# Finding the share of Te replaced by Se that gives ZnCd3Te3S (Amm2) the wanted density

The question here is at which share of Te replaced by Se the density of ZnCd3Te3S (Amm2) reaches 5.39 g/cm³, within 0.01 g/cm³. Calculations with B3PW91 in VASP are used to answer it. Only the settings 0, 33.3, 66.7 and 100 % can be used for the calculations.

At 33.3 %, the first calculation gives 5.37 g/cm³. That is below the target, but one point does not tell which way to go. A run at 100 % gives 5.22 g/cm³. The result moved away from the target. The next run therefore goes to the other side, at 0 %, and gives 5.42 g/cm³. The search ends without a setting inside the tolerance. Settings 0 % and 33.3 % are neighbours, and their results bracket 5.39 g/cm³ without either falling within range. Of the two, 33.3 % comes closest with 5.37 g/cm³. Interpolating linearly between them puts the target at about 20 %.

The runs discussed so far are summarized below, in the sequence in which they were performed.

| share replaced (%) | density (g/cm³) |
|---|---|
| 33.3 | 5.37 |
| 100 | 5.22 |
| 0 | 5.42 |